Question: which of 14 crystals of space group P-3m1 has a mean nearest-neighbour distance of 2.03 Å, within 0.04 Å? We calculate the mean nearest-neighbour distance one candidate at a time, using r2SCAN in GPAW 26.7.0.

The table below gives the known mean atomic mass of each candidate.

```
candidate,mean atomic mass (u)
MgSb2C2,58.4
HfTa2SiC2,98.7
Sn3Te2Se,115.1
Al3Co,35.0
Al3Pd2,58.8
BaCd2As2,102.4
Pb3Te2Se,159.3
CsAu3Te2,163.2
HfW2MoN4,87.3
TaNb2N3,68.1
SrCd2As2,92.5
Ti4W2CN,73.1
Si2C,22.7
Ge3Te2Se,92.0
```

In earlier results for crystals of space group P-3m1, candidates whose mean atomic mass is higher mostly have a mean nearest-neighbour distance that is larger. We rely on this when choosing.

The search begins with HfTa2SiC2, which gives 2.29 Å. This is too high. So we pick a crystal with a lower mean atomic mass: Ti4W2CN, at 73.1 u. It gives 2.29 Å. Too high. We move to a lower mean atomic mass and try Al3Co (35.0 u). The result is 2.53 Å. Al3Co went the wrong way. The mean atomic mass alone does not decide the outcome. Since the value is too high, we look for a lower mean atomic mass. Si2C has 22.7 u. It gives 2.00 Å. This crystal meets the target of 2.03 Å within the tolerance. We stop here, after four runs.